We want to find the biaxial strain in the (0001) plane that brings the effective electron mass of NaNbSe2 (P6_3/mmc) to 0.451 mₑ, with a tolerance of 0.007 mₑ, using PBEsol calculations in VASP 6.6.1. We are restricted to the settings -2.4, -1.2, 0, +1.2 and +2.4 %, and no other runs can be performed.

The first run, at 0 %, gives 0.493 mₑ. Because the value is too high and one point fixes no direction, we take a second point at +1.2 %, where we find 0.539 mₑ.

Drawing a straight line through the last two results, we expect the target near -1.1 %. We therefore run at -1.2 %, the closest setting available, and obtain 0.469 mₑ. We are closer but not yet there, so we continue in the same direction to -2.4 %, where we find 0.451 mₑ. The result is within the tolerance of the target, so we stop here, having made four runs.